Here the pressure is varied until the calculated density of W (bcc) lies within 0.02 g/cm³ of 19.37 g/cm³. All runs use PBE+rVV10L in VASP 6.6.1. No runs can be made between the listed settings, which are 0, 2, 4 and 6 GPa.

The initial run is made at 0 GPa and returns 19.02 g/cm³. The value obtained so far is too low. Because pressure raises the density, the search moves to 4 GPa, which gives 19.25 g/cm³. From the last two points, a linear estimate places the target at roughly 6.1 GPa. The run at 6 GPa, the closest setting on offer, returns 19.37 g/cm³. This meets the target within the allowed tolerance, and the search ends with three runs in total.